The search covers 14 crystals of space group C2/m and looks for a minimum direct gap of 3.02 eV, allowing 0.10 eV. Candidates are calculated singly with PBE, using FLEUR. The geometries entering the workflow had already been relaxed using r2SCAN, not the method of the property calculations.

Already known for every candidate, the mean atomic mass is given in the following table.

| candidate | mean atomic mass (u) |
|---|---|
| Pb5SeS4 | 124.32 |
| SiGe3O8 | 31.16 |
| CdBiS2Br | 93.08 |
| Si3SnO8 | 27.58 |
| Pb6Te2SeS3 | 139.46 |
| LiAsSe2 | 59.95 |
| La2LuAlO6 | 57.58 |
| HfTi3O8 | 37.51 |
| La2AlBiO6 | 60.98 |
| Pb5Se3S2 | 133.70 |
| Pb4TeSeS2 | 137.44 |
| InCu7O4 | 51.97 |
| ZrSi2GeO8 | 29.00 |
| InCdS2Br | 74.25 |

Since, among crystals of space group C2/m, the minimum direct gap has mostly been smaller where the mean atomic mass is higher, the workflow takes this into account when choosing the next candidate.

1. Starting the search, Pb6Te2SeS3 is calculated first and gives 0.56 eV.
2. The result falls short of the target, so the search moves to La2LuAlO6, whose mean atomic mass of 57.58 u is lower. It gives 3.95 eV.
3. Drawing a straight line through the two most recent results places the target near a mean atomic mass of 80.04 u. The nearest remaining crystal is InCdS2Br, at 74.25 u, which yields 1.49 eV.
4. Following a straight line through the previous two results, the target should lie at a mean atomic mass near 63.88 u. Of the crystals not yet calculated, La2AlBiO6 (60.98 u) is closest, giving 3.01 eV.

This crystal is therefore the one the search was looking for, and the search ends after four runs.